Tuning the density of Ge2TeS (Cm) by biaxial strain in the (001) plane

This section asks which biaxial strain in the (001) plane gives Ge2TeS (Cm) a density of 5.090 g/cm³, within 0.010 g/cm³, and answers it with r2SCAN calculations in GPAW. Calculations can be done at -2, -1, 0, +1 and +2 % and at no other setting.

The first run, at +2 %, gives 5.037 g/cm³. It is known that stretching a crystal usually lowers its density. With the current value too low, the search continues at +1 %, which yields 5.095 g/cm³. This is within the tolerance, and the search ends.